Question: at which strain along [11-20] under uniaxial stress does the density of Ti3V2CN4 (R-3m) reach 5.615 g/cm³, within 0.006 g/cm³? The answer is obtained from MACE-MPA-0 calculations in MACE. Calculations are available only at -2.4, -1.2, 0, +1.2 and +2.4 %.

Run 1: 0 %, result 5.553 g/cm³. It is known that stretching a crystal usually lowers its density. As the value so far is too low, the search continued with -1.2 %. The result was 5.582 g/cm³.

A straight line through the last two results puts the target near -2.6 %. At -2.4 %, the nearest setting available, the value is 5.612 g/cm³. This meets the target within the tolerance. No further runs were made.